**Tuning the Young's modulus of AlB2PN2 (I-4m2) by varying the biaxial strain in the (001) plane**

The question was at which biaxial strain in the (001) plane AlB2PN2 (I-4m2) would have a Young's modulus of 409.41 GPa, to within 3.00 GPa. Calculations with PBEsol in Quantum ESPRESSO were used to answer it. Runs were possible only at the settings -2.4, -1.2, 0, +1.2 and +2.4 %, so the calculations were limited to these values.

The first setting tried was 0 %, and the result was 396.40 GPa. The value was below the target. Since one run could not show the direction, a second run was made at -2.4 %, which gave 416.73 GPa. The last two runs, joined by a straight line, pointed to about -1.5 %. Since the nearest available setting was -1.2 %, the run was made there. It gave 407.52 GPa. Since this lay within the tolerance, no further runs were needed, and three runs had been made in total.